Which of 8 crystals of space group P3_221 that contain oxygen has a minimum direct gap of 7.6 eV, within 0.2 eV? We calculated the minimum direct gap with HSE06 in VASP 6.6.1, one candidate at a time. The structures entering these calculations had been optimized with PBE. The following table gives the known mean atomic mass of each candidate.

```
candidate  mean atomic mass (u)
TiO2                         27
AlNO4                        17
AlBiO4                       50
AlAsO4                       28
SnO2                         50
AlSbO4                       35
AlPO4                        20
SiO2                         20
```

Earlier results for crystals of space group P3_221 that contain oxygen show that those with a higher mean atomic mass mostly have a smaller minimum direct gap. This trend was used to guide the choice among the candidates.

We began with AlSbO4, for which the minimum direct gap is 4.5 eV. The value lies below the target. The next candidate, AlNO4, has a lower mean atomic mass of 17 u and gives 7.5 eV. The result lies within the tolerance, and this crystal is therefore the one sought.